Tuning the mean nearest-neighbour distance of Al2GaSb2As (P3m1) by biaxial strain in the (0001) plane

Target: mean nearest-neighbour distance of Al2GaSb2As (P3m1) equal to 2.5509 Å, within 0.0010 Å. The biaxial strain in the (0001) plane needed is found from SevenNet-0 calculations in SevenNet 0.13.0. Only the settings -2.25, -1.5, -0.75 and 0 % are available for calculation.

The first run is made at 0 %. Result: 2.5720 Å. Result so far: too high. It is known that stretching a crystal usually moves its atoms apart. Accordingly, -0.75 % was run next and gave 2.5646 Å.

The linear estimate is about -2.14 %. Nearest setting: -2.25 %. Result: 2.5511 Å. The value is within the tolerance, and the search was stopped here, after three runs.